Finding the pressure that gives AlSb (zinc blende) a set elastic constant C12

At which pressure does the elastic constant C12 of AlSb (zinc blende) come to 57.5 GPa, within 1.0 GPa? We find out with PBEsol in VASP. We can run the calculation only at 0, 2, 4 and 6 GPa.

The search starts at 0 GPa, with a result of 40.6 GPa. With the first run placed at the extreme end of the range and its result too low, the search could only move in one direction. 4 GPa was therefore tried next, giving 58.1 GPa. This is close enough. We end the search here.